**Searching crystals of space group P3m1 that contain arsenic for a chosen longitudinal speed of sound**

This entry searches 8 crystals of space group P3m1 that contain arsenic for a longitudinal speed of sound of 3.95 km/s. A deviation of 0.07 km/s is accepted. Each candidate is calculated in turn with PBEsol in the unnamed code.

Each candidate has a mean nearest-neighbour distance from earlier calculations. These values are collected in the table.

\begin{tabular}{lr}
\hline
candidate & mean nearest-neighbour distance (Å) \\
\hline
GaIn5SbAs5 & 2.61 \\
AlGa2SbAs2 & 2.48 \\
Ga6SbAs5 & 2.46 \\
In4AsP3 & 2.56 \\
In6As5P & 2.61 \\
InSbAsN & 2.34 \\
Al5GaAs3N3 & 2.07 \\
Al2GaAs2P & 2.41 \\
\hline
\end{tabular}

Earlier results for crystals of space group P3m1 that contain arsenic show a trend. Those with a larger mean nearest-neighbour distance mostly have a lower longitudinal speed of sound. This guides the choice of candidate.

The first candidate is InSbAsN. Its longitudinal speed of sound comes out as 4.05 km/s.

The value is too high. The search moves to a larger mean nearest-neighbour distance. For Al2GaAs2P, with 2.41 Å, the result is 5.89 km/s.

The result for Al2GaAs2P moved away from the target. This runs against the rule of thumb. So the mean nearest-neighbour distance is not all that counts. The search goes on. With the value too high, GaIn5SbAs5 follows, with a larger mean nearest-neighbour distance of 2.61 Å. It yields 3.97 km/s.

This crystal is the one that was looked for.